Which of 12 crystals that contain oxygen has a density of 9.18 g/cm³, within 0.10 g/cm³? Candidates are calculated one at a time, using PW91 in Quantum ESPRESSO.

The mean atomic mass of all candidates is already at hand:

```
candidate         structure  mean atomic mass (u)
ZrO2               P4_2/nmc                  41.1
PbZrO3                 P4mm                  69.3
Ti2O3                  R-3c                  28.7
SnO2               P4_2/mnm                  50.2
HfO2                 rutile                  70.2
ZnO             zinc blende                  40.7
Li2NbBiO6               R-3                  41.2
LuNbO4                P-4m2                  55.3
PbTiO3     cubic perovskite                  60.6
NaTaO3     cubic perovskite                  50.4
RbBiO3     cubic perovskite                  68.5
MgO               rock salt                  20.2
```

For crystals that contain oxygen, mean atomic mass and density tend to rise together. Earlier results show a higher mean atomic mass mostly paired with a higher density. This steers the choice. The opening candidate, MgO, yields 3.50 g/cm³. This undershoots. The search turns to HfO2, whose mean atomic mass is higher at 70.2 u. The result is 9.17 g/cm³. This crystal meets the target of 9.18 g/cm³. The search stops.